Target: a longitudinal speed of sound of 7.65 km/s for BAs (zinc blende), within 0.03 km/s. Setting to vary: pressure. Each value is calculated with PBE in VASP 6.6.1. Runs are possible only at 0, 3, 6, 9 and 12 GPa.

Starting at 6 GPa gives 7.92 km/s.

The result lies above the target. To see which way to move, we run at 12 GPa. The value there is 8.15 km/s.

From the last two runs, a linear estimate gives about −1.0 GPa. The closest setting we can use is 0 GPa. This gives 7.65 km/s.

The tolerance is met, and no further run is needed.